The target is a volume per atom of 34.66 Å³, with a tolerance of 0.60 Å³, among 13 crystals of space group Imma. Each candidate is calculated separately with MACE-MPA-0 in MACE 0.3.16.

The mean atomic mass is already known for every candidate and is listed below.

```
candidate  mean atomic mass (u)
TiAlCu                     46.1
HfNbC2                     73.9
KHg2                      146.8
MoSnSe4                    88.4
YFeCu                      69.4
LuZr2AlO7                  45.1
ScPdIr                    114.5
AlCuMo                     62.2
InSn                      116.8
InGaZnO4                   44.8
Al2CdS2O2                  37.5
WMoN                       97.9
Mg2TiO4                    22.9
```

In earlier results for crystals of space group Imma, the mean atomic mass and the volume per atom mostly rise together. A higher mean atomic mass therefore points to a larger volume per atom, and that guides the choice.

1. The first candidate is WMoN, with a volume per atom of 12.22 Å³.
2. The result is below the target, so I moved to a crystal with a higher mean atomic mass, namely KHg2 at 146.8 u. It gives 34.47 Å³.

With this result inside the tolerance, the search is complete after two runs.